Goal: find the biaxial strain in its plane at which the film height of MnBiSbTe4 (single layer) reaches 10.52 Å, within 0.02 Å. Calculations with PBE in VASP answer this. The settings open to us are limited to 0, +1.2, +2.4 and +3.6 %.

First run at 0 % gives 10.78 Å.

First run at an end of the range: too high. Remaining settings all lie on one side, and +2.4 % is next, with 10.52 Å. Close enough to 10.52 Å, and the search stops here.